Which of 12 crystals that contain oxygen has a Debye temperature of 511.5 K, within 6.0 K? The Debye temperature is calculated with MACE-MPA-0+D3(BJ) in MACE, one candidate at a time.

The following table lists the volume per atom for every candidate, taken from earlier calculations.

```
candidate      structure  volume per atom (Å³)
ZrGeO4             I-4m2                12.772
ZnIn4CdO8          F-43m                13.593
SnO2              rutile                12.329
BaSr2Si6N2O12        P-3                13.162
AlGaIn2O6          P-3m1                11.422
BaSrZr2O6           Cmcm                14.660
ZnCdSiO4            Pmma                11.216
Lu2ScGaO6          P-6m2                12.441
ScTa3O9             Pnma                11.254
Al3AsP2O12            C2                13.294
Mg4SiSnO8          F-43m                10.573
LaTaSn2O6           C2/m                15.450
```

Among crystals that contain oxygen, a larger volume per atom has mostly gone with a lower Debye temperature in earlier results, and the search uses this as a guide. For the first candidate, BaSrZr2O6, the Debye temperature comes out as 504.2 K. The result is too low. A crystal with a smaller volume per atom follows, ZnIn4CdO8 at 13.593 Å³, and gives 377.9 K. This goes against the rule of thumb: the value for ZnIn4CdO8 lies further from the target. Other factors besides the volume per atom play a part. Since the value lies below the target, AlGaIn2O6 is chosen next for its smaller volume per atom of 11.422 Å³. It yields 529.1 K. Since the value lies above the target, SnO2 is chosen next for its larger volume per atom of 12.329 Å³. It yields 511.7 K. This crystal meets the target of 511.5 K within the tolerance and is the one that was looked for.